**The band gap of Zr2HfTiO8 (C222) as a function of strain along [001] under uniaxial stress, with a search for a target value**

Here I determine, with r2SCAN calculations in the unnamed plane-wave code, the strain along [001] under uniaxial stress at which Zr2HfTiO8 (C222) has a band gap of 3.460 eV within 0.004 eV. I could only run the calculations at -1.6, -0.8, 0, +0.8 and +1.6 %.

At 0 %, the first result is 3.450 eV. Too low so far. Since a single run does not fix the direction, I run at +0.8 % as well and get 3.425 eV. The direction was wrong. At −1.6 %, on the other side, I get 3.492 eV. The last two runs, joined by a straight line, point to about −0.45 %. I take −0.8 % as the nearest setting and obtain 3.472 eV. No setting meets the tolerance. The target of 3.460 eV lies between the results for −0.8 % and 0 %, which are neighbours, but neither is close enough. The closest is 0 % with 3.450 eV, and a straight line between the two results reaches the target at about −0.36 %.

The following table gives every run from the steps above, listed in the order I ran them.

```
strain (%),band gap (eV)
0,3.450
0.8,3.425
-1.6,3.492
-0.8,3.472
```